**Dependence of the lattice parameter b of As2Se3 (C2/m) on the pressure**

This section determines the pressure that brings the lattice parameter b of As2Se3 (C2/m) to 3.657 Å, to within 0.002 Å, using HSE06+D3 as implemented in VASP. Calculations are available only at the settings 0, 1.5, 3 and 4.5 GPa.

At 0 GPa, the first calculation yields 3.704 Å. It is established that pressure usually shortens the lattice parameters. Since the value so far is too high, the search moved to 3 GPa, where the calculation gave 3.674 Å. The last two results, joined by a straight line, point to about 4.7 GPa. Since the nearest available setting is 4.5 GPa, the next run is made there. It gives 3.657 Å. This is close enough to the target of 3.657 Å, and the search stops.